**Biaxial strain in the (11-20) plane and the mean nearest-neighbour distance of HfTiMoN3 (P3m1)**

Calculations with PET-OMat-S in UPET are used to find the biaxial strain in the (11-20) plane at which HfTiMoN3 (P3m1) attains a mean nearest-neighbour distance of 2.1048 Å, to within 0.0050 Å. Calculations are available only at the settings -4.5, -3, -1.5 and 0 %.

At 0 %, the initial run gives 2.1695 Å. It is known that stretching a crystal usually moves its atoms apart. As the result so far is too high, the search moves to -3 %, where the value is 2.1068 Å. The target of 2.1048 Å is thereby met within the tolerance, and the search ends after two runs.